For ZnSe (wurtzite), the biaxial strain in the (0001) plane is sought that brings the in-plane stress to −2.0 GPa, within 0.2 GPa, using PBEsol calculations in VASP. The accessible settings are limited to -1.5, -0.75, +0.75 and +1.5 %.

The search starts at +1.5 %, which gives 1.9 GPa. It is known that more stretching needs more tensile stress. The value so far is too high, so the search continues with +0.75 %, which yields 1.0 GPa. A straight line through the two latest results meets the target near −1.75 %, so the next run uses −1.5 % and gives −2.1 GPa. This is within the tolerance, so the search ends.